We want the share of P replaced by As at which P3N5 (Imm2) has a band gap of 2.83 eV, within 0.20 eV. To find it, runs are made with GLLB-SC in GPAW. Before these calculations, the structures were relaxed with PBEsol. Runs are possible at 0, 33.3, 66.7 and 100 % and at no other settings.

At 100 %, the starting point, the result is 2.17 eV.

With the first run already at an end of the range and its value too low, there was just one direction left to go. Moving that way to 33.3 % gave 4.26 eV.

A linear estimate from the last two runs puts the target at roughly 79 %. We therefore run at 66.7 %, the closest available setting, and obtain 3.35 eV.

No available setting meets the tolerance. The neighbouring settings 66.7 % and 100 % give results on either side of 2.83 eV, and the closest is 66.7 %, at 3.35 eV. Interpolating linearly between them, the target would be reached at roughly 81 %.